We want to find the biaxial strain in the (001) plane at which NaAlH4 (I4_1/a) has a minimum direct gap of 4.41 eV, give or take 0.01 eV. To get there, we run LDA in GPAW. The geometries come from an earlier relaxation with PBE. We can only run it at -4.5, -3, -1.5 and 0 %, so those are the settings to pick from.

At 0 %, the result is 4.30 eV. Here the first run already used the outermost setting and landed too low. With only one side left to try, we take −1.5 %, and the result is 4.35 eV. A linear estimate based on the last two runs says about −3.3 %. The nearest setting we have is −3 %, giving 4.41 eV. So we're within the tolerance, and that ends the search.